**Biaxial strain in the (0001) plane needed for a target mean nearest-neighbour distance in TiNiCl6 (R3)**

The biaxial strain in the (0001) plane giving TiNiCl6 (R3) a mean nearest-neighbour distance of 2.3593 Å (within 0.0010 Å) is sought. Each run uses rev-vdW-DF2 in VASP 6.6.1. Runs are available only at -3, -1.5, 0, +1.5 and +3 %.

First run at 0 % gives 2.3543 Å. +1.5 % was chosen next because stretching a crystal usually moves its atoms apart and the value so far is too low. It gives 2.3595 Å. The result is close enough to 2.3593 Å. Search ends.